The goal is to find the share of Si replaced by Ge that gives Si (diamond) a density of 5.2 g/cm³, within 0.1 g/cm³. Calculations with PBEsol in GPAW 26.7.0 are used for this. The set of possible settings is 0, 37.5, 62.5, 75 and 100 %, and no others can be run.

I started at 37.5 %. This gives 3.5 g/cm³. The result is below the target. With only one run, the direction is not yet known. A second run at 0 % gives 2.3 g/cm³. A linear estimate from the last two runs puts the target near 91 %. The closest setting I can use is 100 %. The result there is 5.2 g/cm³. This is within the tolerance. The search is complete.

All runs are collected in the following table. They appear in the order in which they were done.

<table>
<tr><th>share replaced (%)</th><th>density (g/cm³)</th></tr>
<tr><td>37.5</td><td>3.5</td></tr>
<tr><td>0</td><td>2.3</td></tr>
<tr><td>100</td><td>5.2</td></tr>
</table>